Crystals that contain arsenic: crystal with a given elastic constant C44

Target: an elastic constant C44 of 19.8 GPa within 2.0 GPa. Candidates: 13 crystals that contain arsenic. Calculations: PET-OMat-S, UPET, one at a time.

Values of mean nearest-neighbour distance from earlier calculations are as follows.

```
candidate       structure  mean nearest-neighbour distance (Å)
B5SbAs3P              R3m                                2.066
In7As3P4              R3m                                2.602
KMgAs              P4/nmm                                2.991
ScAlAs2               R3m                                2.526
LaPd2As2           P4/mmm                                2.727
LiHgAs       half-Heusler                                2.769
Be2GeSnAs4            I-4                                2.344
In4AsP3             P-43m                                2.598
Ga2TlAs3            I-4m2                                2.547
Ba2Ca3As2O2        I4/mmm                                2.721
SrMnFeAsO6             R3                                1.953
KAsS2                R-3m                                2.766
Al4AsP3            P6_3mc                                2.395
```

In earlier results for crystals that contain arsenic, the elastic constant C44 is mostly lower where the mean nearest-neighbour distance is larger. This is used to select among the candidates.

Starting with Al4AsP3, the elastic constant C44 comes out as 38.1 GPa. The result exceeds the target. Next: In7As3P4, whose mean nearest-neighbour distance is larger (2.602 Å). Result: 25.3 GPa. The linear estimate for the mean nearest-neighbour distance is about 2.691 Å, and of the remaining candidates Ba2Ca3As2O2 comes nearest, with 2.721 Å. It gives 19.6 GPa. The result matches the target 19.8 GPa, so this is the crystal looked for. The search stops after three runs.